For AlBN2 (P-6m2), the question was at which pressure its band gap would equal 2.211 eV, within 0.010 eV. It was answered with PBE+D3(BJ) calculations run in ABINIT. The calculations could be set up only at the following settings: 0, 0.5, 1, 1.5 and 2 GPa.

The first run, at 0 GPa, gave 2.330 eV. The value from the first run, made at the edge of the available settings, was too high. This left settings on one side only. 0.5 GPa came next and gave 2.270 eV. The straight line through the two latest points met the target at about 0.99 GPa. At 1 GPa, the nearest available setting, the result was 2.217 eV. The result matched the target of 2.211 eV within the tolerance, and no further runs were made.